## Finding a crystal with a chosen Young's modulus among crystals that contain aluminium

Out of 12 crystals that contain aluminium, I looked for one with a Young's modulus of 130 GPa, within 4 GPa. Each candidate was calculated in turn using EAM in LAMMPS. The table below lists the volume per atom of each candidate, taken from earlier calculations.

| candidate | volume per atom (Å³) |
|---|---|
| Ti2Al3Cu (Cm) | 16.28 |
| AlCo3Cu4 (P3m1) | 11.96 |
| AlCo4Ni2Pt (R-3m) | 11.80 |
| Al8Co3Ni (Pm-3m) | 14.87 |
| Al5Ag2 (R-3m) | 16.68 |
| AlNi (CsCl type) | 11.36 |
| Al3Ni (Cu3Au type) | 13.73 |
| TiTaAlMo (F-43m) | 17.51 |
| Al5Ni2 (R-3m) | 13.84 |
| TiAl5 (P-3m1) | 17.23 |
| Al12Cu3Pt (Im-3m) | 15.48 |
| AlPt4 (I4/m) | 15.01 |

Earlier results for crystals that contain aluminium show that those with a larger volume per atom mostly have a lower Young's modulus, and this was used to guide the choice of candidates.

1. The first candidate is AlNi, and its Young's modulus comes out as 178 GPa.
2. Since the result is too high, I moved to Al5Ni2, whose volume per atom is larger at 13.84 Å³, and this gives 130 GPa.

This is close enough to 130 GPa to meet the tolerance, so this crystal is the one that was wanted.